Selecting from crystals that contain lanthanum on the basis of transverse speed of sound

Among 12 crystals that contain lanthanum, the aim is to find one with a transverse speed of sound of 1.3 km/s, within 0.1 km/s, by calculating the transverse speed of sound with PET-OMat-S in UPET 0.3.1 for one candidate after another.

The mean nearest-neighbour distance of each candidate is known from earlier calculations and is listed below.

```
candidate,structure,mean nearest-neighbour distance (Å)
La2FeO4,I4/mmm,2.147
LaYRe4Si2C2,Amm2,2.229
KLaHf2O6,Pmm2,2.193
LaZnSi,P6_3/mmc,2.720
LaYAl4Rh6,P6/mmm,2.617
LaAl2BiO6,R3,2.015
LaCrSO2,P4/mmm,2.252
La2AlFeO6,Fm-3m,2.059
LaMnPb2,I4/mmm,3.108
La2CuPd,P4/mmm,3.174
LaAuSb2,P4/nmm,3.060
La5As4P,Immm,3.070
```

Among crystals that contain lanthanum, a larger mean nearest-neighbour distance has mostly gone with a lower transverse speed of sound in earlier results, and this guides the search.

The search starts with La2FeO4, which gives 2.7 km/s. With the result above the target, LaAuSb2 is chosen for its larger mean nearest-neighbour distance of 3.060 Å. It gives 1.8 km/s. Next, because the value is too high, comes La2CuPd, whose mean nearest-neighbour distance of 3.174 Å is larger. Its result is 1.3 km/s. The crystal thus meets the target within the tolerance, and the search ended.